We look for the biaxial strain in the (001) plane at which ZrTi3O8 (Pm) has a static permittivity of 12.62. A deviation of up to 0.09 is accepted. The calculations use PBEsol in the unnamed plane-wave code. Calculations are available only at -2.4, -1.6, -0.8 and 0 %.

The search starts at 0 %. The result is 13.45. With the starting setting at the edge of what is available and its result above the target, the search can only proceed in one direction. It moves to −0.8 %, where the calculation returns 12.65. That meets the target of 12.62. No further runs are needed.